The question addressed here is which biaxial strain in the (001) plane gives Cd4SeS3 (Pmm2) a density of 5.133 g/cm³, with a tolerance of 0.008 g/cm³. The answer is obtained from Stillinger-Weber calculations in LAMMPS. Calculations are available only at the following settings: -0.8, 0, +0.8 and +1.6 %.

An initial calculation at 0 % yields 5.081 g/cm³. At this stage the result is too low. It is known that stretching a crystal usually lowers its density. The search therefore moves to −0.8 %, where the calculated value is 5.133 g/cm³. This value agrees with the target of 5.133 g/cm³ within the tolerance, so no further run is required.